This memo records a search for the strain along [001] under uniaxial stress at which Mn2FeCo (P4/mmm) reaches a density of 8.632 g/cm³, give or take 0.004 g/cm³. All runs use PBEsol in VASP. Runs are available only at -2, -1, 0, +1 and +2 %.

At 0 % the result is 8.586 g/cm³. Status: the value is too low. From physics, stretching a crystal usually lowers its density. I therefore ran -1 % next, which returned 8.608 g/cm³. A straight line through the last two runs reaches the target at about -2.1 %. The nearest available setting is -2 %, which gives 8.632 g/cm³. That is within tolerance, so I stopped there.